A density of 6.781 g/cm³, to within 0.200 g/cm³, is the aim of a search among 12 crystals of space group P4/nmm. Candidates are calculated one at a time with PBEsol in VASP.

Known values of the mean atomic mass are given for all candidates in the following table.

| candidate | mean atomic mass (u) |
|---|---|
| CdCuO2 | 52 |
| NaFeAs | 51 |
| NaZnAs | 54 |
| TiCuW | 98 |
| ZrPbN2 | 82 |
| NdInSO | 77 |
| HfSnSe | 125 |
| ZrPtP2 | 87 |
| Li2CeP2 | 43 |
| LiZr | 49 |
| NaTlO | 81 |
| KZnSb | 75 |

It is known from earlier results for crystals of space group P4/nmm that the density is mostly higher when the mean atomic mass is higher. The search is directed accordingly.

For LiZr, taken first, the density is found to be 3.900 g/cm³.

The result falls short of the target, and a candidate with a higher mean atomic mass is therefore chosen, namely NdInSO (77 u). It yields 6.513 g/cm³.

From a linear estimate through the last two results, the target corresponds to a mean atomic mass of about 80 u. The closest remaining candidate is NaTlO, with 81 u, which yields 6.726 g/cm³.

The target is met by this crystal, so no further candidates are examined.